# Which of the films with (010) faces that contain sulfur has the ionisation energy we want

Which of 9 films with (010) faces that contain sulfur has an ionisation energy of 4.866 eV, within 0.070 eV? To find out, we run HSE06@PBE calculations in GPAW 26.7.0, one candidate per run. These calculations start from structures relaxed earlier with another method, namely PBE.

We can write down the band gap for each candidate, since earlier calculations already give it:

```
candidate       crystal structure    film  band gap (eV)
Pb3TeSeS(010)                Imm2  12.6 Å            1.5
Cd4Se3S(010)                   Cm   4.3 Å            3.0
Ge2SnTe2S(010)                 Cm   4.2 Å            1.5
Cd3TeSeS(010)                Imm2   4.4 Å            2.3
HfPbS3(010)                  Pnma   3.8 Å            3.4
Zn3HgS4(010)                   Cm   7.9 Å            2.9
Zn3Te2S(010)                   Cm  18.9 Å            1.9
BaSeS(010)                     Cc   9.8 Å            2.2
Zn4SeS3(010)                   Cm   9.8 Å            3.2
```

Here is what guides the choice: among films with (010) faces that contain sulfur, a larger band gap mostly goes with a higher ionisation energy, going by earlier results.

1. Our first calculation is for BaSeS(010), which comes to 4.971 eV.
2. The value is too high. A crystal with a smaller band gap is taken next, Zn3Te2S(010) (1.9 eV), and gives 5.630 eV.
3. That didn't go as expected. With Zn3Te2S(010) we landed further from the target, so clearly the band gap isn't all that matters. Since the result is above the target, we look for a smaller band gap. Pb3TeSeS(010), at 1.5 eV, gives 4.858 eV.

So the search is over, since this crystal is the one being looked for.